We want to find, among 11 films with (001) faces, a crystal with an ionisation energy of 7.1 eV, allowing 0.1 eV either way. The ionisation energy is calculated one candidate after another with PBEsol in Quantum ESPRESSO.

Earlier calculations give the band gap of each candidate, as listed in the table below.

| candidate | crystal structure | film | band gap (eV) |
|---|---|---|---|
| SiGe(001) | C2/m | 13.4 Å, H-capped | 0.877 |
| CaTe(001) | rock salt | 12.6 Å | 1.552 |
| RbAuTe(001) | Pmma | 21.6 Å | 0.826 |
| Al2O3(001) | C2/m | 21.9 Å | 2.870 |
| Ge(001) | diamond | 8.5 Å, H-capped | 1.218 |
| YSc4N5(001) | I4/m | 4.6 Å | 0.472 |
| MgSiO3(001) | C2/m | 11.0 Å | 2.733 |
| YN(001) | – | 7 Å, Y at the surface | 0.232 |
| LiMgN(001) | Pnma | 7.5 Å | 0.172 |
| Ti2GeO6(001) | C2 | 17.8 Å | 3.455 |
| Sn(001) | diamond | 9.8 Å, H-capped | 0.594 |

Earlier results give a useful hint here. For films with (001) faces, a larger band gap mostly goes together with a higher ionisation energy, so we can use the band gap of each candidate to guide the choice.

We start with SiGe(001), for which the calculation gives 4.7 eV. That falls short, so we pick a candidate with a larger band gap, namely MgSiO3(001) (2.733 eV), which yields 6.1 eV. This is too low, so we turn to a crystal with a larger band gap: Ti2GeO6(001), whose band gap is 3.455 eV. It gives 7.1 eV. With this result the search ends, since the crystal matches the target of 7.1 eV.